**Finding the isotropic strain that gives AlAs (zinc blende) the volume per atom we want**

This example shows how to search for the isotropic strain that brings the volume per atom of AlAs (zinc blende) to 23.64 Å³, within 0.30 Å³. Each run is a PBEsol calculation in the unnamed plane-wave code. You cannot pick any setting you like, though. A run can be carried out at -5.69, -3.88, -2.97, -1.79, 0, +1.4 and +2.38 % only.

A first run at 0 % returns 22.84 Å³.

At the moment the value is too low. It helps to recall that a stretched lattice has more volume per atom. Following this, we choose +2.38 %, and the result is 24.51 Å³.

A linear estimate from the last two runs points to about +1.14 %. The nearest setting we can use is +1.4 %, and it gives 23.81 Å³.

The result is close enough to the target value of 23.64 Å³, so no further runs are needed.